### Strain normal to the plane of Si11Ge5 (Pm) as a function of biaxial strain in the (001) plane

For Si11Ge5 (Pm), the biaxial strain in the (001) plane that gives a strain normal to the plane of -0.258 % within 0.050 % is determined with MACE-MPA-0, using MACE 0.3.16. No settings other than -1, -0.5, +0.5 and +1 % can be used for runs.

The initial calculation is performed at -0.5 % and yields 0.256 %. Because a crystal that is stretched in a plane usually gets thinner across it, and the value so far is too high, the search was moved to +1 %. A value of -0.480 % was found. A linear estimate from the last two runs places the target at about +0.55 %. The run is made at +0.5 %, the nearest available setting, and gives -0.243 %. This is within the tolerance, and the search ends after three runs.